We want to know at which biaxial strain in its plane the film height of FeBr2 (single layer) comes to 2.96 Å, give or take 0.01 Å. The calculations were done with PBEsol in VASP. I should say that runs are possible at 0, +1, +2 and +3 % and at nothing in between.

The first run, at 0 %, gave 2.99 Å. Next comes +2 %, with a result of 2.93 Å. The reason for this choice is that the first run, at an end of the available settings, gave a value that was too high, which leaves only one side open. The linear estimate from the two latest runs is about +1.0 %. At +1 %, the nearest setting available, the result was 2.96 Å. That meets the target within the tolerance, so there was no need to go further. In all, the search used three runs.